It is to be determined which of 9 crystals of the CsCl type reaches a density of states near the Fermi level of 0.40 states/eV per atom, with a tolerance of 0.02 states/eV per atom. The calculations are run one candidate at a time in CP2K 2026.2, with PBE+D3.

Values of mean nearest-neighbour distance, known for each candidate from previous calculations, are summarised in the following table.

<table>
<tr><th>candidate</th><th>mean nearest-neighbour distance (Å)</th></tr>
<tr><td>CaHg</td><td>3.2438</td></tr>
<tr><td>SrCd</td><td>3.5065</td></tr>
<tr><td>SrTl</td><td>3.5368</td></tr>
<tr><td>CdAg</td><td>2.9322</td></tr>
<tr><td>InAg</td><td>3.0091</td></tr>
<tr><td>LaHg</td><td>3.3534</td></tr>
<tr><td>InAu</td><td>2.9981</td></tr>
<tr><td>LiHg</td><td>2.8492</td></tr>
<tr><td>InCu</td><td>2.8220</td></tr>
</table>

Earlier results for crystals of the CsCl type show that those with a larger mean nearest-neighbour distance mostly have a higher density of states near the Fermi level. This was used to guide the choice of candidates.

First, CaHg is tried, giving 0.56 states/eV per atom.

Since the value is too high, a smaller mean nearest-neighbour distance is looked for. InAg (3.0091 Å) is chosen and gives 0.39 states/eV per atom.

The target of 0.40 states/eV per atom is met within the tolerance, so this crystal is the one that was looked for.